### The mean nearest-neighbour distance of HfSi3Ge2N8 (Pm) as a function of biaxial strain in the (100) plane

We want to find the biaxial strain in the (100) plane at which the mean nearest-neighbour distance of HfSi3Ge2N8 (Pm) comes to 1.7892 Å, to within 0.0006 Å, and use MACE-MPA-0 calculations in MACE for this purpose. We cannot choose the setting freely, because runs are possible only at -0.8, 0, +0.8 and +1.6 %.

A first calculation at 0 % yields 1.7853 Å. Our current result is too low. We know from physics that stretching a crystal usually moves its atoms apart. This points to +0.8 % as the next setting, and the calculation gives 1.7893 Å. This result is close enough to the target of 1.7892 Å, and the search stops after two runs. Interpolating between the calculated points gives about +0.780 % as the setting for exactly 1.7892 Å.